Calculations with PET-OMat-S in UPET are used to find at which biaxial strain in the (11-20) plane the mean nearest-neighbour distance of Sc2TaNbN4 (P3m1) equals 2.1836 Å, within 0.0020 Å. Calculations are available only at -1.2, 0, +1.2 and +2.4 %.

Starting at 0 %, the result is 2.2083 Å.

So far the value is too high. It is known that stretching a crystal usually moves its atoms apart, and this points to -1.2 % as the next setting. The calculation there gives 2.1840 Å.

That is close enough to the target of 2.1836 Å, and the search stops here.